Exercise: which of 11 crystals of three elements has a bulk modulus of 172.01 GPa, within 5.00 GPa? The bulk modulus is calculated with PET-OMat-S+D3(BJ) in UPET, one candidate at a time.

Start with what is known. Earlier calculations give the following volumes per atom for the candidates.

| candidate | structure | volume per atom (Å³) |
|---|---|---|
| TiSn2S6 | C2/m | 21.3 |
| Mg3TeSe2 | I-4m2 | 28.1 |
| Si5SnN8 | Pm | 11.3 |
| Si7SnC8 | Cm | 10.9 |
| GaIn2N3 | I-4m2 | 14.2 |
| KCdP | P4/nmm | 24.9 |
| Sb4Se3S3 | P2/m | 25.2 |
| Mg3HgSe4 | Pm | 26.7 |
| LaYSe3 | Pnma | 27.5 |
| SiTeS | Ima2 | 28.7 |
| PtSn2S6 | P-3m1 | 20.7 |

Among crystals of three elements, a larger volume per atom mostly goes with a lower bulk modulus. This is known from earlier results, and it guides our choice. The first candidate is Mg3TeSe2. Its bulk modulus comes out as 44.70 GPa. The value is below the target. The next candidate should have a smaller volume per atom. We take GaIn2N3, whose volume per atom is 14.2 Å³. The result is 139.59 GPa. Too low. We move to a smaller volume per atom and choose Si7SnC8 (10.9 Å³). This gives 202.11 GPa. Fit a straight line to the last two results. The target then lies at a volume per atom of roughly 12.5 Å³. So we take Si5SnN8, whose volume per atom is 11.3 Å³. It gives 169.18 GPa. The search ends here, since this crystal is the one we looked for.